The task is to find, among 14 films that contain aluminium, a crystal with a surface energy of 1.239 J/m², within 0.030 J/m². Each candidate is calculated in turn with EAM in LAMMPS. The table below lists the mean nearest-neighbour distance for every candidate, taken from earlier calculations.

```
candidate       crystal structure    film  mean nearest-neighbour distance (Å)
Al5Ni2(100)                  C2/m   4.4 Å                               2.4631
AlPb(100)                    C2/m  10.6 Å                               2.9606
Al2NiAg(11-20)                R3m   4.3 Å                               2.6208
TiAl(11-20)               WC type   7.1 Å                               2.7559
ZrAl3(100)                 I4/mmm   5.9 Å                               2.8885
AlCuAg(11-20)                P3m1   5.6 Å                               2.5903
AlCoCu(11-20)                P3m1   6.7 Å                               2.5206
Al3Ag(001)                   C2/m   9.6 Å                               2.8131
Al2Cu(100)                 I4/mcm   9.0 Å                               2.5043
Ti2AlCu(001)               P2_1/m  22.5 Å                               2.6619
TiAlCu(11-20)                P3m1   5.6 Å                               2.6285
AlCoNi(11-20)                P3m1   5.2 Å                               2.4508
AlFe2Co3(110)              P4/mmm   4.0 Å                               2.4360
Al3Cu(10-10)                P-3m1   4.8 Å                               2.5681
```

Earlier results for films that contain aluminium show that those with a larger mean nearest-neighbour distance mostly have a lower surface energy. We use this to guide the choice. First up is Al3Ag(001). Its surface energy is 1.025 J/m². We need to go up, so we try a smaller mean nearest-neighbour distance: TiAl(11-20) at 2.7559 Å, which gives 1.257 J/m². This crystal is the one we were looking for, and the search stops here.